This search covers 10 crystals of space group R3m and looks for a minimum direct gap of 1.05 eV within 0.05 eV, using SCAN as implemented in VASP 6.6.1 for one candidate after another. Before these calculations, all structures had been relaxed with PBEsol. Each candidate's mean atomic mass is known in advance and given below.

| candidate | mean atomic mass (u) |
|---|---|
| Al3GaAsP3 | 39.8 |
| Y2ScGaN4 | 43.6 |
| Cd4Te3Se | 113.9 |
| SnPbTeS | 121.4 |
| Zn2SeS | 60.4 |
| Y2ScAlN4 | 38.2 |
| Zn2Cd3Se2S3 | 72.2 |
| Cd2SeS | 84.0 |
| Y2ScInN4 | 49.2 |
| Si4Ge | 37.0 |

Earlier results for crystals of space group R3m show that those with a higher mean atomic mass mostly have a smaller minimum direct gap. We use this to guide the choice among the candidates. For Si4Ge, the first candidate, the minimum direct gap is 1.63 eV. That is too high, so next we take a crystal with a higher mean atomic mass: Zn2Cd3Se2S3, whose mean atomic mass is 72.2 u. It gives 1.58 eV. Above target, so we go to Cd4Te3Se, whose mean atomic mass is higher at 113.9 u. Result: 0.67 eV. Too low. The next candidate is Cd2SeS, with a lower mean atomic mass of 84.0 u, and it gives 1.08 eV. This is close enough: Cd2SeS gives 1.08 eV.